### Biaxial strain in the (100) plane as a route to a target density in SiGe7 (Pmm2)

At which biaxial strain in the (100) plane does the density of SiGe7 (Pmm2) reach 5.15 g/cm³, within 0.02 g/cm³? Calculations with PBEsol in GPAW 26.7.0 answer this. The search is limited to the settings -3, -1.5, 0, +1.5 and +3 %, since runs are possible there and nowhere else.

The search starts at +1.5 %. The result is 4.82 g/cm³.
So far the result is too low. It is known that stretching a crystal usually lowers its density. This points to −1.5 % as the next setting, which gives 5.05 g/cm³.
A straight line through the last two runs reaches the target at about −2.8 %. The nearest available setting is −3 %, which gives 5.15 g/cm³.
That lies within the tolerance around the target of 5.15 g/cm³. The search stops here.